Which of the single layers has the wanted ionisation energy

One candidate at a time, HSEsol calculations in VASP give the ionisation energy of 12 single layers, until one reaches 8.127 eV within 0.080 eV. The structures used here had first been relaxed with PBE. The table lists the band gap of every candidate, taken from earlier calculations.

| candidate | band gap (eV) |
|---|---|
| Ge2SeS | 1.9 |
| BP | 1.4 |
| BSb | 0.6 |
| As2S3 | 3.2 |
| CoCl2 | 4.0 |
| CuInS2 | 2.3 |
| WMoTe4 | 1.5 |
| HfNb2MoSe4S4 | 0.5 |
| As4SeS5 | 3.1 |
| BAs | 1.2 |
| Al2SeS | 2.7 |
| ZrTiSn2S8 | 0.9 |

Previous work on single layers shows that their band gaps and ionisation energies mostly increase together, which guides the selection.

1. First comes CuInS2, whose ionisation energy is 6.638 eV.
2. Too low. The next candidate should have a larger band gap, so we take CoCl2 (4.0 eV). Its result is 8.148 eV.

That settles the search: this crystal is the one wanted.